Calculations with PBEsol in CP2K 2026.2 determine the biaxial strain in the (0001) plane at which the density of states near the Fermi level of HfMoN2 (P-6m2) comes to 0.361 states/eV per atom, within 0.004 states/eV per atom. Settings other than -4.5, -3, -1.5 and 0 % are not available.

At 0 %, the first result is 0.417 states/eV per atom. Since the first run, at an extreme setting, came out too high, only the settings on one side remain. Setting -3 % follows and gives 0.328 states/eV per atom. The last two runs, joined by a straight line, reach the target at about -1.9 %. The run at -1.5 %, the nearest setting, yields 0.363 states/eV per atom. The result is within the tolerance, so the search stops here, after three runs.